Of 11 crystals of space group P2/m that contain sulfur, one is sought whose shear modulus comes to 17 GPa, within 1 GPa. Each candidate is calculated in turn with PET-OMat-S+D3(BJ) in UPET.

The following table lists the formation energy for every candidate, taken from earlier calculations.

| candidate | formation energy (eV/atom) |
|---|---|
| ZrHf2TiS8 | −1.61 |
| PtSnS4 | −0.53 |
| BiSbSe2S | −0.37 |
| Sb4Se3S3 | −0.31 |
| Ca2Mg4Se3S3 | −1.67 |
| ZrSnS4 | −1.05 |
| ZrSn3S8 | −0.80 |
| FeSeS | −0.56 |
| Ga4TeSe2S | −0.51 |
| GeSnS4 | −0.43 |
| HfPtS4 | −1.01 |

For crystals of space group P2/m that contain sulfur, earlier results link a higher formation energy to a lower shear modulus in most cases. The choice of the next candidate follows this trend.

The calculation for GeSnS4 comes first and yields 22 GPa.

To lower the result, a crystal with a higher formation energy is taken: BiSbSe2S (−0.37 eV/atom). Its result is 19 GPa.

The result is too high. A crystal with a higher formation energy follows, Sb4Se3S3 at −0.31 eV/atom, and gives 18 GPa.

This crystal meets the target of 17 GPa within the tolerance and is the one that was looked for.